At what biaxial strain in the (100) plane does the density of Ge2TeS (Cm) reach 5.608 g/cm³, to within 0.007 g/cm³? We answer this with calculations using PBEsol in Quantum ESPRESSO. We are restricted to the settings -3, -2, -1 and 0 %, since runs are possible at these and at no others.

Starting at 0 %, the result is 5.558 g/cm³. Our value is too low at this stage. Since stretching a crystal usually lowers its density, the next setting to try is -1 %, and it gives 5.612 g/cm³. This is within the tolerance, so the search stops here.